Which of 11 crystals of two elements has a bulk modulus of 30 GPa within 5 GPa is determined by WC calculations in SIESTA, one candidate at a time. From earlier calculations, the candidates have the following volumes per atom.

| candidate | volume per atom (Å³) |
|---|---|
| Ga2Pt (antifluorite) | 17.7 |
| Al3Sn (Cmmm) | 19.4 |
| CuSn4 (Ccce) | 23.9 |
| HgSe2 (Pa-3) | 25.0 |
| BaIn3 (Cu3Au type) | 30.2 |
| Si3Ge (P-4m2) | 21.0 |
| ZnO (rock salt) | 9.7 |
| GeTe (R3m) | 27.0 |
| RuO2 (rutile) | 10.4 |
| Si7Ge (P-43m) | 20.7 |
| CuO (P4_2/mmc) | 10.7 |

The choice is guided by earlier results for crystals of two elements: where the volume per atom is larger, the bulk modulus is mostly lower. HgSe2 comes first and gives 65 GPa. The value is above the target. A candidate with a larger volume per atom, GeTe at 27.0 Å³, gives 55 GPa. To lower the result, BaIn3 is chosen for its larger volume per atom of 30.2 Å³. It gives 33 GPa. The result meets the target of 30 GPa within tolerance, and the search ends with this crystal after three runs.